In this search, the setting that changes is the pressure, and the goal is a lattice parameter a of 6.77 Å for Na2Se (antifluorite), within 0.01 Å. All runs use PBEsol in VASP 6.6.1. The calculations can only be carried out at a fixed set of settings, namely 0, 1, 2 and 3 GPa.

At 1 GPa, the starting point, the result is 6.68 Å. With the current result too low, physics offers a clear hint: pressure usually shortens the lattice parameters. Following that hint, the search moves to 0 GPa, which gives 6.76 Å. That result lies within the tolerance, and the search ends here, after two runs.